Finding the biaxial strain in the (0001) plane at which GeSnTe2 (R-3m) reaches a target volume per atom

We want a volume per atom of 28.7 Å³ for GeSnTe2 (R-3m), within 0.1 Å³. The setting to change is the biaxial strain in the (0001) plane. All runs are LDA calculations in SIESTA. Only a fixed set of settings can be used. These are 0, +1.2, +2.4 and +3.6 %.

We begin with 0 % and obtain 28.4 Å³.

With the value too low, and knowing that stretching a crystal usually gives it more volume, we choose +2.4 %. This run gives 29.0 Å³.

A linear estimate puts the target at about +1.2 %. We choose the nearest setting, +1.2 %. The run gives 28.7 Å³.

This is close enough to 28.7 Å³. The search ends after three runs.